Calculations with SCAN in VASP 6.6.1 were used to find the pressure that brings the band gap of Sr2ZrPbO6 (Fm-3m) to 2.93 eV within 0.03 eV. Calculations are available only at 0, 2.5, 5 and 7.5 GPa.

Starting at 7.5 GPa, the calculation gives 3.41 eV. A value that is too high at the very end of the range leaves only the settings on one side to be tried, and the search accordingly moved to 2.5 GPa, where the result was 3.09 eV. From a straight line through the previous two runs, the target is expected at about 0.0 GPa. The next run was therefore made at 0 GPa and gives 2.91 eV. With this result inside the tolerance, the search is complete. It required three runs.